Among 11 crystals that contain cobalt, we look for a formation energy of −1.1315 eV/atom within 0.0300 eV/atom, computing each candidate with LDA in CP2K.

We take the mean nearest-neighbour distance of each candidate from earlier calculations and collect it in the table below.

```
candidate              mean nearest-neighbour distance (Å)
CdCoSb2S2 (Pm)                                      2.3957
TiCoAs (half-Heusler)                               2.3779
Co3Ni5Si3Ge (Pm)                                    2.2773
FeCoSb2PS (Pm)                                      2.3097
MnCoSi (P6_3/mmc)                                   2.3080
CoNiSi2Ge2 (R3m)                                    2.2940
Co3MoSi3Ge (R3)                                     2.3041
CoNiO2 (R-3m)                                       1.8014
Fe2CoSn3 (Cmmm)                                     2.5525
Co3Ni2Si10 (C2/m)                                   2.2701
CoNi3Si3Ge (Pm)                                     2.2458
```

Earlier results indicate that, among crystals that contain cobalt, the formation energy is mostly higher when the mean nearest-neighbour distance is larger. We let this guide the search. The search opens with Co3MoSi3Ge. Its formation energy is −0.3536 eV/atom. The result lies above the target. We move to a smaller mean nearest-neighbour distance and choose CoNiO2 (1.8014 Å), which yields −1.1160 eV/atom. The result lies within the tolerance. We take this crystal as the answer and end the search.